This search goes through 11 crystals of space group R-3m that contain boron to find a density of 5.529 g/cm³, within 0.100 g/cm³. One candidate is calculated at a time, using LDA in CP2K 2026.2. For each candidate, the mean atomic mass is already available:

| candidate | mean atomic mass (u) |
|---|---|
| SnB3 | 37.8 |
| AlBN2 | 16.5 |
| B6As | 20.0 |
| B2PN | 16.7 |
| B4PN3 | 14.5 |
| TiAl2B6 | 18.5 |
| B6P | 13.7 |
| In4BSb4As | 103.2 |
| B6O | 11.6 |
| Ti2AlB6 | 20.8 |
| B | 10.8 |

In crystals of space group R-3m that contain boron, as earlier results show, the density mostly rises with the mean atomic mass: a higher mean atomic mass goes with a higher density. This guides the search.

For a start, B2PN is taken. Its density is 3.694 g/cm³.

The result is below the target. A crystal with a higher mean atomic mass is next, SnB3 at 37.8 u, and it gives 5.460 g/cm³.

That matches the target of 5.529 g/cm³, so this is the crystal sought. The search stops here.